Searching crystals of two elements for a given Fermi velocity

Of 10 crystals of two elements, one is sought whose Fermi velocity is 4.1 ×10⁵ m/s, within 0.2 ×10⁵ m/s. Runs use vdW-DF-cx in Quantum ESPRESSO 7.5, one candidate after another. The structures had been relaxed beforehand with r2SCAN.

Below are the candidates and their already known mean atomic mass.

| candidate | structure | mean atomic mass (u) |
|---|---|---|
| NiRu3 | Pmm2 | 90 |
| Al2In | CdI2 type | 56 |
| NbPt | Pmma | 144 |
| ZnTe | rock salt | 96 |
| YS | zinc blende | 60 |
| NbPt | CsCl type | 144 |
| TiRu | CsCl type | 74 |
| CdTe | rock salt | 120 |
| NiCu3 | Cmmm | 62 |
| YS | rock salt | 60 |

Earlier results for crystals of two elements show that those with a higher mean atomic mass mostly have a lower Fermi velocity. This guides the choice here, though the rule is drawn from crystals of two elements only. YS (rock salt) is calculated first and gives 8.7 ×10⁵ m/s. That is too high, so next comes a crystal with a higher mean atomic mass: CdTe, at 120 u. It gives 5.6 ×10⁵ m/s. Too high. The next candidate should have a higher mean atomic mass, so NbPt (Pmma) (144 u) is tried. It gives 4.2 ×10⁵ m/s. That result meets the target of 4.1 ×10⁵ m/s, and the search stops after three runs.